This search looks for the biaxial strain in the (001) plane that gives HfTiSi4 (Amm2) a density of 5.799 g/cm³, within 0.020 g/cm³. Each run is a calculation with PW91 in SIESTA. The calculations could be run only at -3, -1.5, 0, +1.5 and +3 %.

The first run, at +1.5 %, gives 5.915 g/cm³. The result is too high. Basic physics says that stretching a crystal usually lowers its density. This makes +3 % the sensible next setting. It returns 5.808 g/cm³. That is within the tolerance, so the search ends here.